At what biaxial strain in the (0001) plane is the strain normal to the plane of Ga3AsN2 (P3m1) equal to 0.50 %, within 0.05 %? r2SCAN calculations in VASP give the answer. The search is limited to -1, -0.5, +0.5 and +1 %, as runs at other settings are not possible.

A run at −0.5 % yields 0.24 %. The current value is too low. It is known that a crystal that is stretched in a plane usually gets thinner across it. This points to −1 %, and the run there gives 0.49 %. This is within the tolerance of the target, so the search ends.